For NaCNO (R3m), the biaxial strain in the (0001) plane giving a strain normal to the plane of −0.72 % within 0.10 % is searched for, using PBEsol as implemented in VASP. The settings considered here are restricted to -2.4, -1.2, +1.2 and +2.4 %.

The search is begun at +2.4 %, where −1.07 % is found.

It is known that a crystal that is stretched in a plane usually gets thinner across it. With the current value too low, the calculation was therefore repeated at +1.2 %, which yielded −0.53 %. The results for +1.2 % and +2.4 % lie on either side of −0.72 %, and no other settings are available between them. Since both miss the tolerance, the search is concluded without success. The closer result, −0.53 %, belongs to +1.2 %, and a linear estimate places the target near +1.6 %.